This section asks what biaxial strain in the (001) plane brings the volume per atom of BaSrHf2O6 (P4/mmm) to 14.071 Å³. A tolerance of 0.040 Å³ applies, and the calculations use PET-OMat-S+D3(BJ) in UPET. Runs can be carried out at -2, -1, 0, +1 and +2 %, and at no other setting.

At 0 %, the first calculation gives 14.265 Å³. So far the value is too high. The relevant fact is that stretching a crystal usually gives it more volume. Accordingly, −2 % is tried next. Its result is 13.837 Å³. Drawing a straight line through the two latest points places the target near −0.9 %. The run is made at −1 %, the nearest available setting, and gives 14.050 Å³. This result is within the tolerance. No further run is needed.

Table 1 gathers the runs described in this section. Each row corresponds to one run, in the order performed.

| strain (%) | volume per atom (Å³) |
|---|---|
| 0 | 14.265 |
| −2 | 13.837 |
| −1 | 14.050 |